Finding the biaxial strain in the (0001) plane that gives Mg3P2 (P-3m1) a chosen minimum direct gap

For Mg3P2 (P-3m1) I look for the biaxial strain in the (0001) plane at which the minimum direct gap comes to 1.764 eV, within 0.020 eV, using PBE+D3 calculations in Quantum ESPRESSO 7.5. Before these calculations, the structures had been relaxed with another method, namely PBEsol. For this question I work with the settings -1, -0.5, 0, +0.5 and +1 % only, because those are the ones at which a run can be done.

At 0 % I obtain 1.840 eV. That is too high, and a single run does not tell me which way to go, so I try +1 % next. This gives 1.672 eV.

If the value changed linearly, the target would be reached at about +0.45 %. The closest available setting is +0.5 %. It gives 1.756 eV. This is close enough to the target of 1.764 eV, and the search ends after three runs.